Of 15 crystals that contain molybdenum, one is sought whose density of states near the Fermi level is 0.440 states/eV per atom, within 0.030 states/eV per atom. Runs use r2SCAN in VASP, one candidate after another. Values of mean nearest-neighbour distance for the candidates come from earlier calculations and are given below.

\begin{tabular}{lr}
\hline
candidate & mean nearest-neighbour distance (Å) \\
\hline
Ni3Mo (Pmmn) & 2.480 \\
ZrW2MoN4 (P3m1) & 2.183 \\
TiMoSiC (R3m) & 2.245 \\
Al4Ni2Ru2Mo (P3m1) & 2.406 \\
ZrMoSiGe (Pmmm) & 2.669 \\
AlMoB (Cmcm) & 2.156 \\
Sr2TiMoO6 (Fm-3m) & 2.135 \\
TiCu2Mo (P4mm) & 2.604 \\
TiTaMo2 (P4/mmm) & 2.762 \\
Pd4Mo (I4/m) & 2.721 \\
NbRh6Mo (P-6m2) & 2.697 \\
MgAlMo4 (C2/m) & 2.677 \\
AgMo (WC type) & 2.754 \\
Ba2MoO4 (I4/mmm) & 2.227 \\
Nb2Cr3Mo (R-3m) & 2.622 \\
\hline
\end{tabular}

In earlier results for crystals that contain molybdenum, the density of states near the Fermi level was mostly higher where the mean nearest-neighbour distance was larger. This rule, limited to crystals that contain molybdenum, informs the selection.

The search starts with TiCu2Mo, whose density of states near the Fermi level comes out at 1.025 states/eV per atom. Too high. The next candidate should have a smaller mean nearest-neighbour distance, so Sr2TiMoO6 (2.135 Å) is tried. It gives 0.334 states/eV per atom. A straight line through the last two results puts the target at a mean nearest-neighbour distance of about 2.207 Å. Of those left, Ba2MoO4 comes nearest (2.227 Å) and gives 0.387 states/eV per atom. Joining the last two points with a straight line gives a mean nearest-neighbour distance near 2.319 Å. TiMoSiC, with 2.245 Å, is nearest among the rest and gives 0.735 states/eV per atom. Nothing suitable turned up in four runs. The guiding rule, applied to the results to date, places the mean nearest-neighbour distance between 2.227 Å and 2.245 Å. No untested candidate lies in that interval. The closest value was that of Ba2MoO4, at 0.387 states/eV per atom.